Target: an ionisation energy of 5.3 eV, within 0.1 eV. Candidates: 13 films with (100) faces. Each is calculated with PBE in Quantum ESPRESSO 7.5, one at a time.

For each candidate, the band gap from earlier calculations is shown in the table.

| candidate | crystal structure | film | band gap (eV) |
|---|---|---|---|
| MgH2(100) | rutile | 6.8 Å | 3.224 |
| GaTlTeSe(100) | P4/mbm | 4.2 Å | 0.987 |
| Pb5SeS4(100) | C2/m | 18.5 Å | 0.690 |
| GaIn4As5(100) | Imm2 | 6.5 Å | 0.535 |
| GeSnO4(100) | Pmn2_1 | 6.2 Å | 1.238 |
| HfO2(100) | P4_2/nmc | 9.0 Å | 3.073 |
| NbSi2BiO8(100) | I-4m2 | 10.3 Å | 1.814 |
| Ga3SbAsP(100) | Imm2 | 4.1 Å | 0.844 |
| ScInO3(100) | C2/m | 11.5 Å | 2.394 |
| Cs2PdI2F4(100) | C2/m | 17.7 Å | 1.056 |
| In2TeS(100) | Pmn2_1 | 6.4 Å | 0.461 |
| AuPS4(100) | I-4 | 13.1 Å | 0.556 |
| Al2GaP2N(100) | I-4m2 | 7.3 Å | 0.852 |

Among films with (100) faces, earlier results link a larger band gap to a higher ionisation energy in most cases. We use this to choose.

The first candidate is Ga3SbAsP(100). Its ionisation energy comes out at 4.7 eV. This is too low. A crystal with a larger band gap is next: GeSnO4(100), with 1.238 eV. It gives 7.6 eV. Linear estimate: a band gap of about 0.926 eV. Nearest candidate left: GaTlTeSe(100), with 0.987 eV. Result: 5.3 eV. This crystal is the one that was looked for.